Which of these 13 point defects in crystals that contain silicon has a maximum gap near the Fermi level of 4.0 eV, within 0.1 eV? Each candidate is calculated in turn, with HSE06 in the unnamed plane-wave code. We start from known values. Earlier calculations give the following distance to the site's neighbours for the candidates:

\begin{tabular}{lrrr}
\hline
candidate & crystal structure & defect & mean distance to neighbours (Å) \\
\hline
AlSiP3 & Pnma & As-doped, cell of 40 atoms & 2.3478 \\
Si2N2O & Cmc2\_1 & 6.25\% Ru & 1.8939 \\
ZnAg2SiO4 & Pc & Cd-doped, cell of 32 atoms & 2.1541 \\
MgSiO3 & C2/c & B-doped, cell of 40 atoms & 1.4945 \\
Si6Ge3Sn & Imm2 & As-doped, cell of 30 atoms & 2.4567 \\
Ni2SiO4 & spinel & Cu-doped, cell of 28 atoms & 2.0812 \\
Ag2HgSiSe2S2 & C2 & Br-doped, cell of 32 atoms & 2.2956 \\
ZnCu2SiS4 & Pmn2\_1 & Sb-doped, cell of 32 atoms & 2.4919 \\
CdSiSnO5 & C2/c & Al-doped, cell of 32 atoms & 1.7520 \\
SiO2 & C2/c & H-doped, cell of 24 atoms & 1.7221 \\
BaSi2 & Pnma & 3.12\% F & 2.5818 \\
ZnAg2SiTe4 & I-4 & Bi-doped, cell of 40 atoms & 2.9313 \\
MgSiN2 & Pna2\_1 & Cl-doped, cell of 32 atoms & 2.2832 \\
\hline
\end{tabular}

Earlier data on point defects in crystals that contain silicon help here. Those with a larger distance to the site's neighbours tend to have a smaller maximum gap near the Fermi level. So the distance to the site's neighbours points to the next candidate. The first candidate is Br-doped Ag2HgSiSe2S2. Its maximum gap near the Fermi level comes out at 0.9 eV. The value falls short. The choice moves to a smaller distance to the site's neighbours: B-doped MgSiO3, at 1.4945 Å. It gives 4.3 eV. The last two results define a straight line. It meets the target near a distance to the site's neighbours of 1.5652 Å. Closest left: H-doped SiO2, at 1.7221 Å, giving 4.0 eV. That is close enough to 4.0 eV. This crystal is the answer.